Calculations with r2SCAN in VASP are used to find a biaxial strain in the (010) plane for LaLuTaNbO8 (P2). At that setting, the in-plane stress should equal 4.594 GPa within 0.600 GPa. Runs are possible at -2, -1, +1 and +2 %, and at no other setting.

The search starts at -1 %, which gives -3.327 GPa. The current value is too low. We recall that more stretching needs more tensile stress. This points to +2 % as the next setting, and the calculation gives 5.997 GPa. Since the target falls between the values at -1 % and +2 %, the next setting is +1 %. It yields 3.114 GPa. The target of 4.594 GPa falls between the results of +1 % and +2 %, which are adjacent settings. Both miss the tolerance. We therefore report +2 % as the closest, with 5.997 GPa. A linear estimate gives about +1.5 % for the target.